A crystal with the wanted minimum optical phonon frequency, picked from crystals with the Heusler structure

Which of these 10 crystals with the Heusler structure has a minimum optical phonon frequency of 66.47 cm⁻¹, give or take 3.00 cm⁻¹? We work through them one by one with PBEsol runs in VASP.

Each candidate's bulk modulus is known from previous calculations and listed below.

| candidate | bulk modulus (GPa) |
|---|---|
| TiHgPd2 | 169.11 |
| YPd2Sn | 124.91 |
| NbV2W | 223.80 |
| LiZnCu2 | 96.62 |
| HfNi2Sn | 172.37 |
| LiCdAg2 | 74.70 |
| HfInCu2 | 138.45 |
| AuPd2Bi | 146.14 |
| Mg2AgSb | 57.34 |
| MgAlAg2 | 93.67 |

Among crystals with the Heusler structure, a higher bulk modulus mostly goes with a higher minimum optical phonon frequency in earlier results. We use that to guide the choice.

1. Starting with TiHgPd2: 114.99 cm⁻¹.
2. The last result is above the target, so the search moves to a lower bulk modulus. LiZnCu2, with 96.62 GPa, gives 135.73 cm⁻¹.
3. Not what the rule of thumb predicted: LiZnCu2 is further off. Bulk modulus isn't everything here. On to the next. Since the value exceeds the target, the next candidate is LiCdAg2, whose bulk modulus is lower at 74.70 GPa. Its result is 94.87 cm⁻¹.
4. From a straight line through the last two results, we'd want a bulk modulus near 59.46 GPa. Mg2AgSb comes nearest (57.34 GPa) and gives 65.31 cm⁻¹.

So this crystal is the one the search was after. Done after four runs.